The goal is a mean nearest-neighbour distance of 2.1923 Å for KTaO3 (cubic perovskite), within 0.0020 Å. The setting varied is the biaxial strain in the (001) plane. Calculations use MACE-MPA-0 in MACE 0.3.16. The available settings are limited to -1.6, -0.8, 0, +0.8 and +1.6 %.

At +0.8 %, the first run gives 2.1875 Å. The value so far is too low. Since stretching a crystal usually moves its atoms apart, the next setting is taken from the side this points to. That setting is +1.6 %. It gives 2.1930 Å. The result is close enough to the target. The search finishes after two runs. The exact target of 2.1923 Å corresponds to about +1.498 %, interpolated from the runs.